Density of ZrPtS4 (P2/m) as a function of biaxial strain in the (100) plane

At which biaxial strain in the (100) plane does the density of ZrPtS4 (P2/m) come to 5.918 g/cm³, within 0.010 g/cm³? Calculations with PBE+D3(BJ) in GPAW give the answer. Results can be looked up for the settings -3, -2, -1 and 0 %, but not for any intermediate setting.

The first run, at 0 %, gives 5.843 g/cm³. The value so far is too low. Since stretching a crystal usually lowers its density, the next run moves to -2 %, which gives 5.987 g/cm³.

The last two runs, joined by a straight line, point to about -1.0 %. The nearest available setting is -1 %. It gives 5.913 g/cm³. Since this is within the tolerance, the search is complete.